For PdGe (Pnma), the share of Ge replaced by Si is varied until the volume per atom comes within 0.06 Å³ of 14.88 Å³, with each setting calculated in UPET 0.3.1 at the PET-OMAD-S level. The available settings are limited to 0, 25, 50, 75 and 100 %, and no runs are possible at other values.

Starting at 0 %, the first result is 15.81 Å³.

Because the first run was placed at the end of the available range and its value was too high, the search is restricted to the settings on one side. The next run uses 50 %, and 15.17 Å³ is obtained.

A linear estimate places the target at about 73 %. Since 75 % is the nearest setting available, the next run is made there, with a result of 14.85 Å³.

With this result inside the tolerance, the search is complete after three runs.